### Locating the pressure at which TiCoAs (half-Heusler) attains a target minimum optical phonon frequency

The question addressed is which pressure brings the minimum optical phonon frequency of TiCoAs (half-Heusler) to 263.1 cm⁻¹, within 2.0 cm⁻¹. Answers are obtained from PBE calculations carried out in CP2K. Calculations are available only at the following settings: 0, 2.5, 5 and 10 GPa.

A first calculation is made at 0 GPa and returns 245.7 cm⁻¹. The first run lay at the limit of the available settings, and its value is too low. Of the settings left, 2.5 GPa is taken next. The result is 252.4 cm⁻¹. The last two results, joined by a straight line, point to about 6.5 GPa. Calculation at the nearest available setting, 5 GPa, returns 258.8 cm⁻¹. The previous step went the right way without going far enough. A run at 10 GPa, beyond it, yields 270.6 cm⁻¹. The adjacent settings 5 GPa and 10 GPa enclose the target of 263.1 cm⁻¹ between their results, and no further setting lies between them. Neither result is within the tolerance. The closest result is that of 5 GPa, 258.8 cm⁻¹, and a straight line between the two reaches the target near 6.8 GPa.